Calculations with PBEsol in VASP are used to establish the pressure that gives Pb5Te2SeS2 (I4mm) a lattice parameter c of 31.0594 Å, to within 0.0400 Å. The available settings are restricted to 0, 0.5, 1, 1.5 and 2 GPa.

The first run, at 0 GPa, gives 31.2790 Å. So far the value is too high. It is known that pressure usually shortens the lattice parameters, and the search is therefore moved to 0.5 GPa, where 31.0601 Å results. Agreement with the target within the tolerance is reached, and the search is closed, two runs having been made.